**Target formation energy among crystals that contain tantalum**

I look among 12 crystals that contain tantalum for one with a formation energy of −0.6197 eV/atom within 0.1000 eV/atom, calculating each candidate in turn with PBEsol in VASP.

The mean nearest-neighbour distance of each candidate is known from earlier calculations and is listed below.

```
candidate   structure  mean nearest-neighbour distance (Å)
KTaO3            C2/m                                2.060
TaSi3Ge4        P-4m2                                2.416
ZrTa3Al2C2       P3m1                                2.352
LiTa2HO6           R3                                1.797
Ta2Cd2O7        Fd-3m                                2.046
TaAsO5           C2/c                                1.764
Ta6CN5           P2/m                                2.176
TaAgS3            R3c                                2.352
Na3TaNb2O9       Amm2                                2.036
Ta3Nb          P4/mmm                                2.840
Na2TaNbO6       Fm-3m                                2.135
ScTaPb2O6        Imm2                                2.064
```

Earlier results for crystals that contain tantalum show that those with a larger mean nearest-neighbour distance mostly have a higher formation energy. I used this to choose among the candidates. Na2TaNbO6 comes first, and its formation energy is −2.6478 eV/atom. To bring the value up, I pick Ta3Nb, with a larger mean nearest-neighbour distance (2.840 Å), and get 0.0025 eV/atom. To bring the value down, I pick TaSi3Ge4, with a smaller mean nearest-neighbour distance (2.416 Å), and get 0.3784 eV/atom. The result for TaSi3Ge4 moved away from the target, against the rule of thumb, so the mean nearest-neighbour distance is not all that counts. I continue the search. Since the value is above the target, I choose Ta6CN5, whose mean nearest-neighbour distance is smaller at 2.176 Å. Its result is −1.0153 eV/atom. Since the value is below the target, I choose ZrTa3Al2C2, whose mean nearest-neighbour distance is larger at 2.352 Å. Its result is −0.6144 eV/atom. It matches the target of −0.6197 eV/atom, so the search ends with this crystal.